To find a crystal among 12 crystals of two elements with a bulk modulus of 62.94 GPa, within 8.00 GPa, the candidates were calculated one by one with LAK, using VASP 6.6.1. Values of the volume per atom for all candidates came from earlier calculations and are shown below.

| candidate | volume per atom (Å³) |
|---|---|
| MgO (rock salt) | 9.3 |
| GaN (rock salt) | 9.6 |
| FeSi (CsCl type) | 10.3 |
| TaC (rock salt) | 11.3 |
| WO3 (P4/nmm) | 14.2 |
| NbBi (I4_1md) | 24.4 |
| Mg3Sb2 (P-3m1) | 26.9 |
| Al3Pb (Cu3Au type) | 21.3 |
| WO3 (ReO3 type) | 13.9 |
| SiC (zinc blende) | 10.4 |
| AlSb (wurtzite) | 30.8 |
| GaP (wurtzite) | 21.0 |

Earlier results for crystals of two elements showed that those with a larger volume per atom mostly had a lower bulk modulus, and this guided the choice of candidates.

The calculation for SiC, the first candidate, gave 219.66 GPa.

As the result lay above the target, NbBi was taken next for its larger volume per atom of 24.4 Å³, and it gave 98.70 GPa.

A straight line through the last two results placed the target at a volume per atom of about 28.5 Å³. Of the remaining candidates, Mg3Sb2 came nearest, with 26.9 Å³, and gave 43.04 GPa.

The search ended without a match. Based on the results and the rule that guided the search, the wanted crystal should have had a volume per atom between 24.4 Å³ and 26.9 Å³, but none of the untried candidates fell in that range. The closest result was that of Mg3Sb2, at 43.04 GPa.